## Films with (110) faces that contain oxygen: identification of a crystal with a specified band gap

Target: band gap of 3.72 eV, within 0.20 eV, among 12 films with (110) faces that contain oxygen. Method PBEsol, program Quantum ESPRESSO, one candidate per run. From earlier calculations, the mean nearest-neighbour distance is available for every candidate. These values are tabulated below.

| candidate | crystal structure | film | mean nearest-neighbour distance (Å) |
|---|---|---|---|
| ZrHfO4(110) | I4_1/a | 5.4 Å | 2.06 |
| TaNb4O5(110) | – | 10 Å, Ta at the surface | 2.00 |
| SiO2(110) | I-42d | 10.6 Å | 1.60 |
| SiGeO4(110) | C222_1 | 14.9 Å | 1.65 |
| Cd2As2O7(110) | C2/m | 16.4 Å | 1.81 |
| PbO2(110) | rutile | 7.1 Å | 2.13 |
| Ti3Se2O4(110) | – | 8 Å, Se at the surface | 1.99 |
| CdO(110) | – | 8 Å, Cd at the surface | 2.28 |
| ZrSiO4(110) | I4_1/amd | 9.4 Å | 1.72 |
| NbO(110) | Pm-3m | 4.0 Å | 1.99 |
| HfSiO4(110) | F-43m | 11.6 Å | 1.67 |
| ZrTiO4(110) | C2/m | 3.6 Å | 1.88 |

Earlier results for films with (110) faces that contain oxygen show that those with a larger mean nearest-neighbour distance mostly have a smaller band gap. This trend, which holds for films with (110) faces that contain oxygen, was used to guide the choice. Cd2As2O7(110) is calculated first: 1.80 eV. Below target, hence a candidate with a smaller mean nearest-neighbour distance: SiO2(110) (mean nearest-neighbour distance 1.60 Å) gives 3.76 eV. With this result the search ends, since this crystal is the one being looked for.